The question is at which pressure the density of Cd4CuAs3 (P-6m2) reaches 7.37 g/cm³, within 0.01 g/cm³. I answered it with PBEsol calculations in GPAW 26.7.0. Runs are restricted to the following settings: 0, 0.5, 1, 1.5 and 2 GPa.

I started at 0 GPa, which gives 7.23 g/cm³.

So far the value is too low. The next setting follows from the fact that pressure raises the density, which points to 1 GPa. Its result is 7.37 g/cm³.

That meets the target within the tolerance, and the search ends there.